The question is at which strain along [100] under uniaxial stress the uniaxial stress of Al2Ru (Fddd) reaches 5.51 GPa, within 0.60 GPa. Calculations with PBEsol in GPAW 26.7.0 answer it. Only the settings -2, -1, +1 and +2 % are available for runs.

A first calculation at +1 % yields 3.05 GPa. It is known that more stretching needs more tensile stress. The value reached so far is too low. The next run therefore uses +2 %. Its result is 5.91 GPa. This is close enough to the target. No further runs are needed. By interpolation, the value of 5.51 GPa lies at about +1.86 %.